# Band gap of Zn3SeS2 (Cm) as a function of strain along [100] under uniaxial stress

The aim was to find the strain along [100] under uniaxial stress at which the band gap of Zn3SeS2 (Cm) reached 3.06 eV, within 0.01 eV. This was answered with GLLB-SC calculations in GPAW 26.7.0. Before these calculations, the structures had been relaxed with r2SCAN. Runs were possible only at the following settings: -2.4, -1.6, -0.8 and 0 %.

The run at 0 % came first and gave 2.97 eV. With the first run already at the end of the available settings and its result too low, only one side was left to search. The run at -1.6 % followed and gave 3.06 eV. This was close enough to 3.06 eV, and the search was closed after two runs.